### SnSe2 (CdI2 type): setting the volume per atom with the pressure

At what pressure does the volume per atom of SnSe2 (CdI2 type) come to 22.66 Å³, within 0.20 Å³? Calculations with PBE+D3(BJ) in VASP answer this. The available settings are limited to 0, 2, 4, 6 and 8 GPa.

The first run, at 0 GPa, gives 25.60 Å³. Our current value is too high, and pressure lowers the volume per atom. The search therefore moves to 4 GPa, which gives 23.37 Å³.

The last two runs, joined by a straight line, put the target at roughly 5.3 GPa. At 6 GPa, the closest setting to that, the result is 22.53 Å³. That is within the tolerance, so the search ends here.